Target bulk modulus: 127 GPa, within 6 GPa. Candidates: 14 crystals of space group Cm. Calculated one by one, PET-OMat-S, UPET 0.3.1. Earlier calculations give the mean nearest-neighbour distance of each candidate. They are listed below.

<table>
<tr><th>candidate</th><th>mean nearest-neighbour distance (Å)</th></tr>
<tr><td>Ta2NbPO10</td><td>1.7961</td></tr>
<tr><td>MnFeP2</td><td>2.2503</td></tr>
<tr><td>Zn4TeSe2S</td><td>2.4450</td></tr>
<tr><td>TaCr5N6</td><td>2.0120</td></tr>
<tr><td>Ta3Nb3AsP5</td><td>2.5463</td></tr>
<tr><td>Mg3ZnCd2Te6</td><td>2.7673</td></tr>
<tr><td>MgZn2Cd2CoO6</td><td>2.0329</td></tr>
<tr><td>CdCu3O4</td><td>1.9859</td></tr>
<tr><td>Al5GaP5N</td><td>2.2337</td></tr>
<tr><td>AlIn2As2P</td><td>2.4852</td></tr>
<tr><td>Ga4In2As3N3</td><td>2.1594</td></tr>
<tr><td>Mg2Cd2TeSe3</td><td>2.6496</td></tr>
<tr><td>AlGa5In2As8</td><td>2.5104</td></tr>
<tr><td>Al3Ga2In3PN7</td><td>1.9924</td></tr>
</table>

Among crystals of space group Cm, earlier results link a larger mean nearest-neighbour distance to a lower bulk modulus in most cases. The choice follows this.

1. Mg3ZnCd2Te6 first. Result: 35 GPa.
2. This is below the target, so a crystal with a smaller mean nearest-neighbour distance is next: Zn4TeSe2S, with 2.4450 Å. It gives 53 GPa.
3. Under target, so smaller mean nearest-neighbour distance next. Candidate Ga4In2As3N3, mean nearest-neighbour distance 2.1594 Å. Result: 82 GPa.
4. Too low a result points to a smaller mean nearest-neighbour distance, and Al3Ga2In3PN7, at 1.9924 Å, is calculated next, yielding 131 GPa.

So this crystal meets the target of 127 GPa. Search finished after four runs.